At which share of Al replaced by In does AlN (zinc blende) have a volume per atom of 15.5 Å³? A deviation of up to 0.2 Å³ is accepted. The search uses PBEsol calculations run in VASP 6.6.1. Calculations can be performed at 0, 25, 50, 75 and 100 % and at no other setting.

A first run at 25 % gives 11.6 Å³. The result lies below the target. The direction of change is not yet known. A second run follows at 50 %. It gives 12.8 Å³. The result moved toward the target but did not reach it. So the search continues to 75 %. It gives 14.1 Å³. The direction was right. The step was too short. A run at 100 % follows and gives 15.5 Å³. This matches the target of 15.5 Å³ closely enough. The search ends.